Finding the shear strain between [100] and [001] that gives Al2GaAs2P (Imm2) the wanted mean nearest-neighbour distance

The aim here is to find the shear strain between [100] and [001] at which Al2GaAs2P (Imm2) has a mean nearest-neighbour distance of 2.405 Å, within 0.001 Å. The calculations use rev-vdW-DF2 in CP2K 2026.2. Runs exist for 0, +2.25, +4.5 and +6.75 % and for no other settings.

A first calculation at +6.75 % comes out at 2.399 Å.

At the end of the range, the first run gave a value that is too low. That leaves settings on one side only. Next is +2.25 %, which gives 2.410 Å.

Going by a straight line through the last two runs, the target should be at about +4.3 %. Running at the nearest setting, +4.5 %, gives 2.405 Å.

This is close enough to the target of 2.405 Å, and the search ends after three runs.